# Which biaxial strain in the (100) plane gives Zn2SiGeN4 (P2_1) the wanted minimum direct gap

I want the biaxial strain in the (100) plane at which Zn2SiGeN4 (P2_1) has a minimum direct gap of 2.02 eV, to within 0.05 eV. To find it, I run PBE calculations in Quantum ESPRESSO. The settings available to me are 0, +1.5, +3 and +4.5 %, and nothing in between.

The first run, at 0 %, gives 2.55 eV.

Starting from the extreme setting gave a value that is too high, so I move inward to +3 %. The result is 2.11 eV.

The result improved but is not there yet, so I continue in the same direction to +4.5 %, finding 1.87 eV.

Since +3 % and +4.5 % are adjacent settings whose results straddle the target of 2.02 eV, and both fall outside the tolerance, no setting succeeds. I report +3 % as the closest, with 2.11 eV, and an interpolated estimate of about +3.6 %.